Task: find the biaxial strain in the (001) plane at which Si2CN4 (Aea2) has a mean nearest-neighbour distance of 1.521 Å (tolerance 0.001 Å). Calculations are run with MACE-MPA-0 in MACE. Calculations can be carried out at 0, +1.2, +2.4 and +3.6 % and at no other settings.

The first run is made at 0 %. Result: 1.499 Å.

Result so far: too low. It is known that stretching a crystal usually moves its atoms apart. Accordingly, +2.4 % was run next and gave 1.514 Å.

A straight line through the last two runs reaches the target at about +3.5 %. The nearest available setting, +3.6 %, gives 1.521 Å.

The value is within the tolerance, and the search was stopped here, after three runs.